Adjusting biaxial strain in the (11-20) plane to reach a target mean nearest-neighbour distance in Ti8C5 (R-3m)

At which biaxial strain in the (11-20) plane does the mean nearest-neighbour distance of Ti8C5 (R-3m) reach 2.1097 Å, within 0.0007 Å? Calculations with PET-OMat-S in UPET 0.3.1 answer the question. Calculations are available only at -1, -0.5, 0, +0.5 and +1 %.

The calculation at 0 %, the first in the series, gives 2.1157 Å. The value found up to this point is too high. Stretching a crystal usually moves its atoms apart, so the search moves to -0.5 %, where the result is 2.1102 Å. The result is within the tolerance, and with that the search is complete after two runs.